At which strain along [100] under uniaxial stress does the volume per atom of YSc2InN4 (I4/mmm) come to 12.68 Å³, within 0.01 Å³? Calculations with PET-MAD-S 1.6 in UPET 0.3.1 are used to answer this. The available settings were limited to 0, +0.75, +1.5 and +2.25 %.

The first run, at +0.75 %, gives 12.63 Å³. So far the result is too low, and because stretching a crystal usually gives it more volume, the search moves to +1.5 %. There the calculation gives 12.68 Å³. Here the target of 12.68 Å³ is met within the tolerance, after two runs in total.